Among 11 crystals that contain palladium, we look for one with a volume per atom of 13.085 Å³, within 0.500 Å³. The volume per atom is calculated for one candidate at a time with SevenNet-0 in SevenNet 0.13.0.

To guide the choice, the table below gives the mean atomic mass of each candidate, which is known in advance.

```json
[
  {"candidate": "LuPd3", "structure": "Cu3Au type", "mean atomic mass (u)": 123.6},
  {"candidate": "Co3PdSi4", "structure": "R3", "mean atomic mass (u)": 49.4},
  {"candidate": "FeCo3Ni3Pd", "structure": "P-4m2", "mean atomic mass (u)": 64.4},
  {"candidate": "Sr2Pd4BiAsP2", "structure": "Amm2", "mean atomic mass (u)": 94.7},
  {"candidate": "YbPd3Pt2", "structure": "Cmmm", "mean atomic mass (u)": 147.1},
  {"candidate": "In4CoNi5AgPd", "structure": "Pmm2", "mean atomic mass (u)": 85.5},
  {"candidate": "Ni5Pd3", "structure": "Pm", "mean atomic mass (u)": 76.6},
  {"candidate": "Ca2InPd2", "structure": "C2/c", "mean atomic mass (u)": 81.6},
  {"candidate": "TaPd", "structure": "CsCl type", "mean atomic mass (u)": 143.7},
  {"candidate": "CeCdPd", "structure": "P-62m", "mean atomic mass (u)": 119.6},
  {"candidate": "HfPd5", "structure": "F-43m", "mean atomic mass (u)": 118.4}
]
```

Earlier results for crystals that contain palladium show that those with a higher mean atomic mass mostly have a larger volume per atom as well. This trend guides the choice among the candidates.

The calculation for In4CoNi5AgPd, the first candidate, gives 16.676 Å³.

The last result lies above the target, which calls for a lower mean atomic mass. The candidate FeCo3Ni3Pd, at 64.4 u, yields 11.438 Å³.

A straight line through the last two results puts the target at a mean atomic mass of about 71.0 u. Of the candidates left, Ni5Pd3 comes nearest (76.6 u), and it gives 12.790 Å³.

This is close enough to the target of 13.085 Å³, so this crystal is the one the search was looking for, found after three runs.